**Screening crystals that contain lead by minimum direct gap**

Which of the 12 crystals that contain lead has a minimum direct gap of 2.08 eV, give or take 0.07 eV? I checked one candidate at a time with PBEsol calculations in GPAW 26.7.0.

I have listed the volume per atom for every candidate below, as known from earlier calculations.

```
candidate     structure  volume per atom (Å³)
BaTi2PbO6          P4mm                 12.65
Pb4Te3Se           C2/m                 31.89
Cd2PbSe3           Imm2                 31.22
Pb4TeS3              Cm                 33.34
Pb4TeSe2S          C2/m                 28.71
Li2GePbSe4          I-4                 27.34
ZrTi2Pb3O9           Pm                 13.16
Ag2PbAsI           P3m1                 26.75
YVPb2O6            Amm2                 15.25
BaTi2PbO6          Pmm2                 12.64
Pb3O4              Pbam                 16.57
Zn2Hg3Pb3Se8       Cmm2                 30.41
```

For crystals that contain lead, previous results suggest that the volume per atom and the minimum direct gap mostly move in opposite directions. Candidates with a larger volume per atom should therefore have a smaller minimum direct gap, and I chose on that basis. Pb3O4 came first and gave 1.59 eV. Too low, so I picked BaTi2PbO6 (Pmm2), whose volume per atom of 12.64 Å³ is smaller. Its result was 2.11 eV. That puts it within the tolerance, so I stopped the search with this crystal.